# Finding a crystal with a set effective hole mass among crystals of space group P3m1

In this section I try to find which of 10 crystals of space group P3m1 has an effective hole mass of 0.845 mₑ to within 0.040 mₑ, calculating the effective hole mass of one candidate after another with PBEsol in VASP. From earlier calculations, the band gap is available for every candidate, as shown in the following table.

\begin{tabular}{lr}
\hline
candidate & band gap (eV) \\
\hline
YGa4BN6 & 1.576 \\
AlGa5N6 & 2.139 \\
YBiO3 & 2.332 \\
CaMg2AsP & 1.208 \\
AlIn5AsP5 & 0.457 \\
LuYSc2O6 & 3.625 \\
Al3GaAs2P2 & 1.264 \\
Mg3Zn2CdS6 & 1.903 \\
ZnCdPbSe3 & 0.934 \\
SiGeSn2O8 & 1.785 \\
\hline
\end{tabular}

Earlier results for crystals of space group P3m1 show that those with a larger band gap mostly also have a larger effective hole mass, and this trend was used to guide the choice of candidates. The first calculation was done for ZnCdPbSe3, and the result is 0.586 mₑ. The value is below the target, so the search moves to a candidate with a larger band gap. This is Al3GaAs2P2, whose band gap is 1.264 eV, and it gives 0.241 mₑ. Contrary to the rule of thumb, the result for Al3GaAs2P2 went away from the target, showing that the band gap is not all that counts, and so the search carries on. Since the result is too low, I chose a crystal with a larger band gap next, namely Mg3Zn2CdS6 (1.903 eV), and it gives 0.605 mₑ. A straight line through the last two results puts the target at a band gap of about 2.324 eV. Of the remaining candidates, YBiO3 comes closest with 2.332 eV, and it gives 0.587 mₑ. Against the rule of thumb, YBiO3 moved the result further from the target, which shows that the band gap alone does not decide the outcome, and the search goes on. Because the last result is too low, LuYSc2O6 was taken next, as its band gap of 3.625 eV is larger, and the calculation gives 0.836 mₑ. This is close enough to the target of 0.845 mₑ, so this crystal is the one that was sought, found after five runs.